**Search over biaxial strain in the (001) plane for a set Fermi velocity of HfH2 (I4/mmm)**

Search for the biaxial strain in the (001) plane that brings the Fermi velocity of HfH2 (I4/mmm) to 4.7 ×10⁵ m/s, within 0.1 ×10⁵ m/s, using PBE calculations in FLEUR MaX-R8.1. These calculations use geometries relaxed earlier with PBEsol. Calculations are limited to the settings -1.6, -0.8, 0 and +0.8 %.

Run 1, at 0 %, gives 5.0 ×10⁵ m/s. Too high so far, and one run does not show which way to move. Second run at -0.8 %: 4.7 ×10⁵ m/s. Inside the tolerance, so search finished. Total: two runs.